A target Debye temperature among crystals of space group P4/mmm

This section searches 11 crystals of space group P4/mmm for a Debye temperature of 434.2 K, with a tolerance of 10.0 K. The calculations use SevenNet-0 in SevenNet 0.13.0 and proceed candidate by candidate. The table below lists the volume per atom of each candidate, as known from earlier calculations.

| candidate | volume per atom (Å³) |
|---|---|
| K2ZnCdF6 | 16.116 |
| TaRhIr2 | 15.046 |
| BaCaSn2O6 | 14.050 |
| Tl2PBr | 25.213 |
| BaSrPb2O6 | 16.161 |
| YVRu2 | 16.510 |
| NaLaSn2O6 | 13.639 |
| Cd2TeSe | 26.515 |
| Ba2TiPbO6 | 14.763 |
| Hg2TeSe | 26.950 |
| Zn2TeSe | 21.699 |

Among crystals of space group P4/mmm, a larger volume per atom has in earlier results mostly gone together with a lower Debye temperature. The search draws on this tendency.

A first calculation for TaRhIr2 gives a Debye temperature of 251.1 K.

Too low a result points to a crystal with a smaller volume per atom. The choice is BaCaSn2O6, with 14.050 Å³. It yields 476.9 K.

By a linear estimate from the last two results, the target corresponds to a volume per atom near 14.238 Å³. The closest remaining candidate is Ba2TiPbO6 (14.763 Å³), which yields 440.8 K.

The result falls within the tolerance around the target. This crystal is therefore the one looked for, found after three runs.